Using MS-B86bl in VASP 6.6.1, we search for the biaxial strain in the (110) plane at which the volume per atom of RuO2 (rutile) equals 10.75 Å³ to within 0.01 Å³. We should keep in mind that runs are possible only at -0.5, 0, +0.5 and +1 %.

The search opens with a run at 0 %, which gives 10.59 Å³. We know that stretching a crystal usually gives it more volume. With the current value too low, this points us toward +1 %, and the run there gives 10.75 Å³. The result therefore lies close enough to the target of 10.75 Å³, and we stop after two runs.